**Volume per atom of Zr2TiNiSi4 (Pm) versus strain along [010] under uniaxial stress: search for a target value**

The volume per atom of Zr2TiNiSi4 (Pm) should reach 15.59 Å³, within 0.01 Å³. The strain along [010] under uniaxial stress needed for this is found by PBE calculations in the unnamed plane-wave code. Runs can be made at -3, -2, -1 and 0 % and at no other settings.

We start at 0 % and obtain 15.63 Å³. As the value is too high and stretching a crystal usually gives it more volume, the next run uses -1 %. The result is 15.59 Å³. This lies within the tolerance, and the search is complete.